Calculations with DD-r2SCANH in VASP, done one candidate at a time, were used to find which of 13 crystals that contain selenium has a minimum direct gap of 4.328 eV, within 0.090 eV. The input structures are r2SCAN-relaxed. For guidance, the known mean atomic mass of every candidate is listed below.

<table>
<tr><th>candidate</th><th>structure</th><th>mean atomic mass (u)</th></tr>
<tr><td>ZnBeSe2</td><td>I-42d</td><td>58</td></tr>
<tr><td>Zn2CdSeS2</td><td>I-4m2</td><td>64</td></tr>
<tr><td>Se2C</td><td>C222_1</td><td>57</td></tr>
<tr><td>GeSe2</td><td>C222_1</td><td>77</td></tr>
<tr><td>Al2Se3</td><td>I4_1md</td><td>58</td></tr>
<tr><td>MgSe</td><td>rock salt</td><td>52</td></tr>
<tr><td>AlAgSeS</td><td>I2_12_12_1</td><td>61</td></tr>
<tr><td>ZnSe</td><td>wurtzite</td><td>72</td></tr>
<tr><td>Sr2CdSe2F2</td><td>P-4m2</td><td>69</td></tr>
<tr><td>SnSe2</td><td>C222_1</td><td>92</td></tr>
<tr><td>AlCuSeS</td><td>I2_12_12_1</td><td>50</td></tr>
<tr><td>TeSeO4</td><td>Ima2</td><td>45</td></tr>
<tr><td>SiSe2</td><td>C222_1</td><td>62</td></tr>
</table>

For crystals that contain selenium, previous results show a trend: higher mean atomic mass, mostly smaller minimum direct gap. The choice of candidates follows it.

The calculated minimum direct gap of GeSe2, the first candidate, is 2.394 eV. That is below target. Next is MgSe, with a lower mean atomic mass of 52 u. Result: 4.329 eV. This crystal meets the target within the tolerance. Total: two runs.